# Finding the pressure that gives NiPtSi2 (Pmc2_1) a chosen lattice parameter c

For NiPtSi2 (Pmc2_1), we search for the pressure that brings the lattice parameter c to 5.29 Å, allowing a deviation of 0.01 Å. All runs use r2SCAN in the unnamed code. Only the following settings are available for runs: 0, 5, 10 and 15 GPa.

Starting at 0 GPa, we find 5.36 Å. Our current result is too high. We know that pressure usually shortens the lattice parameters, and this tells us to move to 10 GPa. There the value is 5.29 Å. The value falls within the tolerance, so no further runs are needed. In all, the search took two runs.